Finding a crystal with a target defect formation energy among copper vacancies

Here the search runs over crystals, not settings: 16 copper vacancies, each calculated in turn with PBEsol in Quantum ESPRESSO 7.5, until one has a defect formation energy of 0.73 eV within 0.08 eV.

From earlier calculations we already know the outward shift of the neighbours for each candidate:

```
candidate   crystal structure                                                                 defect  mean outward shift of neighbours (Å)
Cu                        hcp                                           Cu vacancy, cell of 35 atoms                                -0.028
CuSe2                    Pnnm                                           Cu vacancy, cell of 23 atoms                                -0.024
ScIn2Cu3O6               C2/m                             Cu vacancy (site 1 of 2), cell of 35 atoms                                 0.033
CuI               zinc blende                                           Cu vacancy, cell of 31 atoms                                -0.066
YAl8Cu4                I4/mmm                                           Cu vacancy, cell of 25 atoms                                -0.036
SrCuP                P6_3/mmc                                           Cu vacancy, cell of 23 atoms                                 0.053
Cu3Pt              Cu3Au type                                           Cu vacancy, cell of 31 atoms                                -0.025
CuBS2                   I-42d                                           Cu vacancy, cell of 31 atoms                                -0.095
AlCuTe2                 P-3m1                                           Cu vacancy, cell of 35 atoms                                -0.004
Ba2CuClO2                R-3m                                           Cu vacancy, cell of 23 atoms                                 0.298
AlCu                   P4/mmm  Cu vacancy, +1.5% biaxial strain in the (001) plane, cell of 31 atoms                                -0.046
SrCu2Ge2               I4/mmm                                           Cu vacancy, cell of 24 atoms                                -0.045
Cu3Au5                 I4/mmm                  Cu vacancy (next to 10 Au and 2 Cu), cell of 31 atoms                                -0.014
Cu3N                ReO3 type                                           Cu vacancy, cell of 31 atoms                                 0.013
NiCuPt           half-Heusler                                           Cu vacancy, cell of 23 atoms                                -0.234
GaCuO2               P6_3/mmc                                           Cu vacancy, cell of 31 atoms                                 0.042
```

In earlier results for copper vacancies, the defect formation energy mostly rises with the outward shift of the neighbours, so a larger outward shift of the neighbours points to a higher defect formation energy. This guides our choice. The calculation for the Cu vacancy in Ba2CuClO2, the first candidate, gives 1.92 eV. The result is above the target, so we move to a smaller outward shift of the neighbours. The crystal the Cu vacancy in SrCuP, at 0.053 Å, gives 0.71 eV. That is close enough to the target of 0.73 eV, so this crystal is the answer.